Finding the biaxial strain in the (0001) plane that gives Al2Ga4PN5 (P3m1) a target mean nearest-neighbour distance

Goal of this workflow: a mean nearest-neighbour distance of 1.949 Å (within 0.001 Å) for Al2Ga4PN5 (P3m1), reached by adjusting the biaxial strain in the (0001) plane. Each run is a PET-OMAD-S calculation in UPET 0.3.1. The set of settings that can be run is fixed to -1.2, 0, +1.2 and +2.4 %.

The first run, at 0 %, gives 1.956 Å.

Running -1.2 % next gives 1.949 Å. This setting was chosen because the value was too high and stretching a crystal usually moves its atoms apart.

That is close enough to 1.949 Å, and the search ends after two runs.